At which biaxial strain in the (0001) plane does the volume per atom of AlGaAsP (P3m1) reach 22.59 Å³, within 0.03 Å³? We answer this with GFN1-xTB calculations in tblite 0.8.0. We can run the calculation only at -1, -0.5, 0, +0.5 and +1 %.

The search opens with a run at -1 %. It yields 22.07 Å³. The value so far is too low. Since stretching a crystal usually gives it more volume, the next run moves to 0 %, which gives 22.43 Å³.

A linear estimate from the last two runs places the target near +0.44 %. We run at +0.5 %, the closest available setting, and obtain 22.60 Å³. With this value inside the tolerance, the search stops. It takes three runs in all.

The table that follows records each of these runs, arranged in the order in which they took place.

```
strain (%)  volume per atom (Å³)
-1                         22.07
0                          22.43
0.5                        22.60
```